Among 9 films that contain sodium, one with a surface energy of 0.587 J/m² (tolerance 0.020 J/m²) is sought. The surface energy is calculated candidate by candidate using MACE-MPA-0 in MACE 0.3.16. The mean nearest-neighbour distance of each candidate, known from earlier calculations, is listed below.

| candidate | crystal structure | film | mean nearest-neighbour distance (Å) |
|---|---|---|---|
| Na6BiSb(11-20) | P-6m2 | 10.9 Å | 3.1239 |
| NaMnSb(100) | P4/nmm | 8.7 Å | 2.8154 |
| NaTaO3(001) | Pnma | 10.9 Å | 2.0065 |
| NaAlSi(100) | P4/nmm | 6.1 Å | 2.7069 |
| NaLaSeO(11-20) | R3m | 12.0 Å | 2.4751 |
| Na3Sb(0001) | P6_3/mmc | 14.2 Å | 3.1267 |
| NaCrS2(11-20) | P-3m1 | 5.3 Å | 2.3906 |
| NaCl(110) | rock salt | 21.8 Å | 2.8181 |
| Na3AlP2(001) | Ibam | 6.7 Å | 2.5619 |

Earlier results for films that contain sodium show that those with a larger mean nearest-neighbour distance mostly have a lower surface energy, which guides the choice of candidate.

The first candidate is Na3Sb(0001), with a surface energy of 0.248 J/m².

Too low, so NaLaSeO(11-20) is chosen next for its smaller mean nearest-neighbour distance of 2.4751 Å. Its result is 0.464 J/m².

A linear estimate from the last two results points to a mean nearest-neighbour distance of roughly 2.1040 Å. The closest remaining candidate is NaTaO3(001), at 2.0065 Å, which gives 0.956 J/m².

The last two results, joined by a straight line, reach the target at a mean nearest-neighbour distance of approximately 2.3579 Å. The next candidate is therefore NaCrS2(11-20) (2.3906 Å), giving 0.702 J/m².

The search ended without a match. Going by the results so far and the rule that guided the search, the wanted crystal should have a mean nearest-neighbour distance between 2.3906 Å and 2.4751 Å, but none of the untried candidates falls within that range. The closest result was that of NaCrS2(11-20), at 0.702 J/m².